## Selection among crystals of space group P3m1 that contain sulfur by band gap

A crystal is sought among 11 crystals of space group P3m1 that contain sulfur whose band gap lies within 0.08 eV of 1.85 eV. The candidates are calculated in turn with PBEsol+U, run in VASP 6.6.1. The table below gives the volume per atom of every candidate, taken from earlier calculations.

```
candidate   volume per atom (Å³)
Zn5HgS6                    19.40
HgPbS2                     29.61
MgPbS2                     27.74
Cd3SnSe2S2                 28.25
ZnCd3Se2S2                 24.86
MgCd3Se2S2                 26.01
Hg2SeS                     27.25
MgZn5S6                    19.00
Mg2SeS                     24.28
Zn5PbS6                    20.30
Zn5CdS6                    19.33
```

For crystals of space group P3m1 that contain sulfur, earlier results suggest that a larger volume per atom usually comes with a smaller band gap, so the choice follows that trend.

The search begins with Zn5HgS6, and the result is 1.12 eV. This is too low, so a crystal with a smaller volume per atom is taken next: MgZn5S6, with 19.00 Å³. It gives 2.77 eV. The last value is too high. Choosing a larger volume per atom leads to Zn5CdS6, with a volume per atom of 19.33 Å³, which gives 1.83 eV. Its result lies within the tolerance, so this is the crystal that was looked for.